For Al2B2SbAs3 (Cm), the mean nearest-neighbour distance depends on the share of As replaced by P. Using SevenNet-0 in SevenNet, we search for the share of As replaced by P that gives 2.1568 Å, within 0.0050 Å. Consider only 0, 16.7, 66.7, 83.3 and 100 %, since runs at any other setting are not possible here.

A first calculation at 83.3 % gives 2.1386 Å. Since the value is too low and one run does not fix the direction, a second point is taken at 16.7 %. It gives 2.2051 Å.

A linear estimate based on the last two runs gives about 65 %. At 66.7 %, the nearest available setting, the result is 2.1533 Å. Since this agrees with the target 2.1568 Å within the tolerance, the search stops here.